Which share of B replaced by Al gives BN (single layer) an electron affinity of 2.28 eV, to within 0.01 eV? Calculations with LAK in VASP are used to find out. All structures had been relaxed with PBE before these calculations were made. Consider only 0, 25, 50, 75 and 100 %, since runs at any other setting are not possible here.

A first calculation at 25 % gives 1.39 eV. The value is below the target, and a single point gives no direction. We therefore try 75 %, which gives 2.26 eV. The last step went the right way but not far enough. The next run is at 100 %, further on, and gives 2.31 eV. The search ends without a setting that meets the target 2.28 eV. The results for the neighbouring settings 75 % and 100 % bracket it, yet both lie outside the tolerance. Setting 75 % comes closest, with 2.26 eV. By linear interpolation, the target would be reached at about 85 %.